Search among crystals that contain tantalum for a target band gap

I looked among 9 crystals that contain tantalum for a band gap of 3.222 eV, within 0.100 eV. The band gap was calculated for one candidate after another, with PBE in SIESTA 5.4.2. The crystal structures come from an earlier relaxation with PBEsol. The mean atomic mass of each candidate is already known and is listed below.

| candidate | structure | mean atomic mass (u) |
|---|---|---|
| TaC | rock salt | 96.5 |
| Ta2O5 | Pmmn | 63.1 |
| ZrHfTa2Nb2V2C8 | R3m | 63.5 |
| TaNbAl2O8 | Cm | 38.0 |
| TaAlO4 | C2/c | 45.3 |
| NaLaTa2O7 | P4/mmm | 57.8 |
| HfTaNbN3 | Imm2 | 82.4 |
| NaTaNbAgO6 | R3 | 50.1 |
| TaAl10W | P312 | 52.9 |

For crystals that contain tantalum, earlier results indicate that a higher mean atomic mass mostly goes with a smaller value of band gap, and I chose the candidates with this in mind.

1. For the first candidate, NaLaTa2O7, the band gap is 2.240 eV.
2. Since the result is too low, the next candidate has a lower mean atomic mass. I chose TaAlO4 (45.3 u), which gives 3.272 eV.

So this is the crystal that the search was meant to find, reached after two runs.